Here 14 crystals of four elements are searched for an effective electron mass of 4.819 mₑ, within 0.020 mₑ, with one candidate at a time calculated by HLE17 in VASP 6.6.1. Prior to the calculations, r2SCAN was used to relax the crystal structures. The table below summarises the band gap of the candidates, known from earlier calculations.

```
candidate   structure  band gap (eV)
AuCSN             R3m           2.26
Li2GaInS4         I-4           3.35
YScNb2O8          I-4           3.56
AlGaAg2S4         I-4           2.59
In2CuAuS4         I-4           0.59
Mg2GaCuSe4      I-42m           1.82
Sc2GaIn2N5       R-3m           1.85
AlGa2In2P5        R3m           1.27
MgZnHgS3         P3m1           1.78
In4AgAu3O8       Imm2           0.60
Na2GaInS4         I-4           3.05
Ba2TiPbO6       Fm-3m           1.49
K2GaInS4          I-4           2.89
AlInAsP          P3m1           1.11
```

The choice is guided by earlier results for crystals of four elements: in these, a larger band gap mostly comes with a larger effective electron mass.

The search starts with AuCSN, which gives 0.656 mₑ. The value falls short, so the choice falls on a larger band gap: Li2GaInS4 (3.35 eV) yields 0.589 mₑ. The result for Li2GaInS4 went the wrong way, which shows that the band gap is not the only thing that counts. The search continues from here. With the result below the target, YScNb2O8 is chosen for its larger band gap of 3.56 eV. It gives 4.827 mₑ. The crystal thus meets the target within the tolerance, and the search ended.